Using r2SCAN in the unnamed plane-wave code, I searched for the biaxial strain in the (001) plane at which the band gap of Ta3NbO10 (Pm) equals 2.45 eV, within a tolerance of 0.02 eV. The crystal structures had been relaxed beforehand with LDA. Only the settings -1.6, -0.8, 0, +0.8 and +1.6 % can be run, and no values in between.

A first run at +1.6 % gave a value of 2.58 eV.

With the extreme setting of the first run giving too high a result, every remaining candidate lay on a single side of it. Of these, 0 % was tried next, and the calculation returned 2.46 eV. With this result the target is met within the tolerance, after two runs.